We ask at which share of N replaced by P the density of MgBe2N2 (P-3m1) reaches 2.77 g/cm³, within 0.02 g/cm³, and answer with PBEsol calculations in VASP. We restrict the search to 0, 25, 50, 75 and 100 %, since these are the only settings at which a run is possible.

We begin at 100 %, which gives 2.46 g/cm³. Our first choice is the setting at one end of the range, and the result is too low. Only one side is left to search. We continue with 75 %, which gives 2.53 g/cm³. The direction is right and the step too short, so we continue to 50 % and obtain 2.71 g/cm³. The value approaches the target but does not reach it. At 25 %, further along, we get 2.77 g/cm³. This result meets the target within the tolerance, and the search ends.